## Required pressure for a target entropy at 298 K in BeSe (zinc blende)

The entropy at 298 K of BeSe (zinc blende) depends on the pressure. Target: 20.6 J/(K·mol of atoms), tolerance 0.1 J/(K·mol of atoms). Each run is an LDA calculation in VASP 6.6.1. The run grid is fixed at 0, 4, 8 and 12 GPa. Points between these settings cannot be run.

Start at 0 GPa. Result: 21.3 J/(K·mol of atoms).

Too high on the first run, which used an end setting. The remaining settings all lie on one side. Next: 4 GPa. Result: 20.6 J/(K·mol of atoms).

The result is close enough to 20.6 J/(K·mol of atoms). The search ends here, after two runs.